The pressure at which YH2F (P4/mmm) has a volume per atom of 17.70 Å³ (tolerance 0.20 Å³) is determined from a series of PBEsol calculations with GPAW. Calculations are available only at 0, 1.5, 3 and 6 GPa.

The first run, at 0 GPa, gives 19.21 Å³. The result is too high. The next setting, 1.5 GPa, was taken on the side indicated by the fact that pressure lowers the volume per atom. It gave 18.60 Å³. By a linear estimate from the two latest runs, the target lies at about 3.7 GPa. The run is made at 3 GPa, the nearest possible setting, and gives 18.08 Å³. Since the change was in the right sense but too small, 6 GPa is tried next, giving 17.20 Å³. The target 17.70 Å³ lies between the results for 3 GPa and 6 GPa, which are adjacent settings. Neither is within the tolerance. Of the two, 3 GPa is closer (18.08 Å³). A straight line between them gives about 4.3 GPa for the target.

The table below gives every run in chronological order.

\begin{tabular}{lr}
\hline
pressure (GPa) & volume per atom (Å³) \\
\hline
0 & 19.21 \\
1.5 & 18.60 \\
3 & 18.08 \\
6 & 17.20 \\
\hline
\end{tabular}